The maximum zone-centre phonon frequency without LO shift across crystals that contain sodium: looking for a given value

The goal is to find which of 12 crystals that contain sodium has a maximum zone-centre phonon frequency without LO shift of 396.25 cm⁻¹, within 20.00 cm⁻¹. The maximum zone-centre phonon frequency without LO shift is calculated with PET-OMat-S in UPET, one candidate at a time. Earlier calculations give the mean nearest-neighbour distance for every candidate. We collect them in the following table.

```
candidate   structure  mean nearest-neighbour distance (Å)
RbK3Na4Se4      P-43m                               3.1939
NaYCo4O8        F-43m                               1.9679
Na4CrPtF12       R-3m                               2.0757
Na3In           Fm-3m                               3.3976
Na2CoSnO4        C2/m                               2.1870
NaCaAsO4         Pnma                               1.9091
Na2ZnGeO4       P-3m1                               2.0831
Na3PSe4         I-43m                               2.5349
Na2Al2SiGe       P4mm                               2.7752
NaLaVO4          I4mm                               2.0579
NaCrSe2          R-3m                               2.6774
NaAgB2S4         I422                               2.1303
```

We use a trend to guide the search. For crystals that contain sodium, earlier results link a larger mean nearest-neighbour distance to a lower maximum zone-centre phonon frequency without LO shift in most cases.

1. The first crystal to be calculated is NaAgB2S4. It gives 727.77 cm⁻¹.
2. The last result is above the target. So I looked for a larger mean nearest-neighbour distance. Na2Al2SiGe has a mean nearest-neighbour distance of 2.7752 Å and gives 350.67 cm⁻¹.
3. The last two results define a straight line. On this line, the target lies at a mean nearest-neighbour distance of about 2.6973 Å. The next candidate is NaCrSe2, with 2.6774 Å. It gives 255.45 cm⁻¹.
4. The rule of thumb did not work for NaCrSe2. Its result moved away from the target. Clearly, the mean nearest-neighbour distance is not the only factor. The search goes on. Since the value is too low, the search moves to a smaller mean nearest-neighbour distance. The next candidate is Na3PSe4, with 2.5349 Å. It gives 392.92 cm⁻¹.

The target of 396.25 cm⁻¹ is met within the tolerance. The search over crystals took four runs.